Which of 8 films that contain tin has a surface energy of 1.41 J/m², to within 0.04 J/m²? We calculate the surface energy for one candidate at a time, using SevenNet-0+D3(BJ) in SevenNet 0.13.0. The table below lists the mean nearest-neighbour distance of each candidate, taken from earlier calculations.

```
candidate,crystal structure,film,mean nearest-neighbour distance (Å)
SnS2(110),Pa-3,6.8 Å,2.410
SnSiO4(010),Cmmm,12.9 Å,1.860
Sr2TiSnO6(100),I4/m,5.6 Å,2.021
MgSnN2(11-20),P3m1,8.6 Å,2.027
Sr2HfSnO6(100),I4/m,11.5 Å,2.130
HfSnO4(010),P2_1/m,5.2 Å,2.036
MgSnP2(110),I-42d,4.2 Å,2.465
SnO2(001),rutile,4.8 Å,1.988
```

Earlier results for films that contain tin show that those with a larger mean nearest-neighbour distance mostly have a lower surface energy. We use this to guide our choice.

Our first calculation is for SnS2(110), and it gives 0.18 J/m². The result is below the target, so the next candidate should have a smaller mean nearest-neighbour distance. We choose SnO2(001), with 1.988 Å, and get 2.10 J/m². Fitting a straight line to the last two results, we expect the target near a mean nearest-neighbour distance of 2.140 Å. We try Sr2HfSnO6(100), the nearest remaining candidate at 2.130 Å, and get 1.41 J/m². That is close enough to the target of 1.41 J/m², so the search ends with this crystal.